At what share of Cl replaced by I is the lattice parameter a of KCl (rock salt) equal to 7.083 Å, within 0.040 Å? LAK calculations in VASP give the answer. The available settings are 0, 25, 50, 75 and 100 %, and no others can be run.

First run: 0 %, result 6.231 Å.

Starting at the extreme setting left a value that is too low. Every remaining setting lies on one side. The next run uses 25 % and gives 6.500 Å.

By a straight line through the last two points, the target lies at about 79 %. 75 % is the nearest setting and gives 6.908 Å.

A straight line through the two latest runs points to about 96 %. The run at 100 %, closest to it, gives 7.061 Å.

This is within the tolerance of the target, so the search ends.